## The biaxial strain in the (001) plane at which Sn (Imma) attains a given density

Which biaxial strain in the (001) plane brings the density of Sn (Imma) to 7.511 g/cm³, within 0.020 g/cm³, was established by successive PBEsol calculations with VASP. Only the settings -4.5, -3, -1.5 and 0 % can be examined, as the runs are restricted to these values.

The first calculation, at 0 %, gives 7.337 g/cm³. Because stretching a crystal usually lowers its density, a result that is too low points to the side of the range where -1.5 % lies, and the run at that setting gave 7.511 g/cm³. This is close enough to the target of 7.511 g/cm³, and the search ended after two runs.